## Pressure needed to reach a target mean nearest-neighbour distance in Ge3PbTe4 (R3m)

Using PET-OMat-S in UPET, we determine at which pressure the mean nearest-neighbour distance of Ge3PbTe4 (R3m) comes to 2.8627 Å, within 0.0008 Å. The runs were limited to 0, 1, 2 and 3 GPa, and any answer has to be chosen from among these settings.

The search starts at 0 GPa, and the value there is 2.8741 Å. Because pressure usually brings the atoms closer together, a result that is too high tells us which side to search on. The next run uses 1 GPa and gives 2.8684 Å.

A linear estimate from the last two results puts the target near 2.0 GPa. We run the closest available setting, 2 GPa, and obtain 2.8628 Å. Since this lies within the tolerance, the search is finished.